# BN (P6_3/mmc): the pressure that gives a chosen density

Calculations with GFN1-xTB in tblite are used to find the pressure that brings the density of BN (P6_3/mmc) to 2.45 g/cm³, within 0.02 g/cm³. Calculations can be done at 0, 1.5, 3 and 4.5 GPa and at no other setting.

A first calculation at 0 GPa yields 2.24 g/cm³. It is known that pressure raises the density. With the current value too low, the search continues at 1.5 GPa, which yields 2.44 g/cm³. With this value the target of 2.45 g/cm³ is met, and no further run is needed.